To find the share of Si replaced by Hf giving Si2GeSnO8 (Imm2) a lattice parameter b of 6.45 Å (tolerance 0.02 Å), a series of SevenNet-l3i5 calculations was carried out in SevenNet 0.13.0. Calculations are available only at 0, 25, 50, 75 and 100 %.

At 50 %, the first calculation gives 6.57 Å. As the result is too high and the direction is not yet known, a further run is made at 100 %. This gives 6.72 Å. A straight line through the last two runs reaches the target at about 10 %. The nearest available setting is 0 %, which gives 6.36 Å. The last two runs, joined by a straight line, reach the target at approximately 25 %. The next run is therefore at 25 %, which gives 6.46 Å. This meets the target within the tolerance, so the search is complete after four runs.